Goal: find the pressure that brings the density of HfWS5 (I4mm) to 3.87 g/cm³, give or take 0.01 g/cm³. Method: WC, code: SIESTA 5.4.2. The setup allows runs at 0, 1, 2 and 3 GPa and at nothing in between.

We start at 0 GPa and get 3.62 g/cm³. The current result is too low. It helps to recall that pressure raises the density. Following that, we moved to 1 GPa, with a result of 3.70 g/cm³. Drawing a straight line through the last two points puts the target near 3.1 GPa. So we go to 3 GPa, which gives 3.87 g/cm³. That is close enough to 3.87 g/cm³ to count, so the search ends after three runs.

The table below collects every run mentioned so far, kept in the order it was carried out.

```
pressure (GPa)  density (g/cm³)
0                          3.62
1                          3.70
3                          3.87
```